The task here is to find the pressure at which the density of Hf3Si3N8 (Imm2) comes to 8.131 g/cm³, within 0.030 g/cm³. We answer it by calculation with LDA in VASP. We are restricted to the settings 0, 4, 8 and 16 GPa, since these are the only ones for which calculations can be run.

Starting at 0 GPa, we find 7.992 g/cm³. It helps here to recall that pressure raises the density. The value obtained so far is too low, so the next run uses 4 GPa, on the side this indicates, and yields 8.132 g/cm³. That is within the tolerance, and the search stops here. For completeness, interpolation between the runs gives about 3.97 GPa for exactly 8.131 g/cm³.